Finding the right biaxial strain in its plane for the electron affinity of ZrHfSe4 (single layer)

Which biaxial strain in its plane puts the electron affinity of ZrHfSe4 (single layer) at 4.615 eV, allowing 0.007 eV either way? Runs with HSE06@PBE in GPAW 26.7.0 provide the answer. These calculations start from structures relaxed with PBEsol. Runs were possible at a fixed set of values, namely 0, +1, +2 and +3 %.

The search begins at 0 %, which gives 4.710 eV. The first run sat at one end of the range of settings, and its result came out too high. That leaves settings on one side only. The next run, at +1 %, gives 4.673 eV.

A straight line through the last two runs reaches the target at about +2.6 %. The nearest available setting is +3 %, which gives 4.602 eV. The target lies between the results at +1 % and +3 %. So the next run is at +2 %, between the two. It gives 4.637 eV. The two neighbouring settings +2 % and +3 % enclose the target of 4.615 eV. Yet neither result lands within the tolerance. There is no setting in between to try. The best available is +3 %, at 4.602 eV. A linear estimate places the target near +2.6 %.